# Searching crystals that contain zirconium for a wanted mean nearest-neighbour distance

Our question: which of 14 crystals that contain zirconium has a mean nearest-neighbour distance of 1.8312 Å, within 0.0400 Å? We calculate the mean nearest-neighbour distance for one candidate at a time, with MACE-MPA-0 in MACE.

Each candidate's mean atomic mass is known in advance. The table gives it:

```
candidate      structure  mean atomic mass (u)
ZrTiO4             P-4m2                  33.8
ZrSi4GeSn2O16       Fmmm                  32.1
KLaZrSnO6            I-4                  48.4
ZrPt                Cmcm                 143.2
ZrTiN2              P3m1                  41.8
ZrSi2GeSn2N8          Pm                  40.7
ZrTiGe2O6         P4/mmm                  38.0
ZrAg                Cmcm                  99.5
ZrHfS4             P-4m2                  66.3
ZrHfV2N4          P4/mmm                  53.5
Zr3Ge3N8            Imm2                  43.1
Zr2HfPdSi4            Pm                  72.5
Cs3Zr3CuAu2N6       C222                  80.9
BaSrZr2O6           Imm2                  50.3
```

For crystals that contain zirconium, past results show a trend. When the mean atomic mass is higher, the mean nearest-neighbour distance is mostly larger as well. We let this guide the search. First up: ZrTiO4. We get a mean nearest-neighbour distance of 1.9952 Å. Above the target, so the next candidate should have a lower mean atomic mass. ZrSi4GeSn2O16, at 32.1 u, gives 1.8698 Å. So this is the crystal that matches the target of 1.8312 Å. The search ends.